# The pressure needed for a set basal-plane product of resistivity and mean free path of Ca2N (R-3m)

Search over pressure for Ca2N (R-3m), target basal-plane product of resistivity and mean free path 21.92 ×10⁻¹⁶ Ω m² within 0.06 ×10⁻¹⁶ Ω m², using PBEsol in the unnamed plane-wave code. Settings other than 0, 1, 2 and 3 GPa cannot be run.

First run at 2 GPa: 21.09 ×10⁻¹⁶ Ω m². Too low. A second run at 0 GPa shows which way to go. It gives 21.93 ×10⁻¹⁶ Ω m². The target of 21.92 ×10⁻¹⁶ Ω m² is met within tolerance, so the search stops here.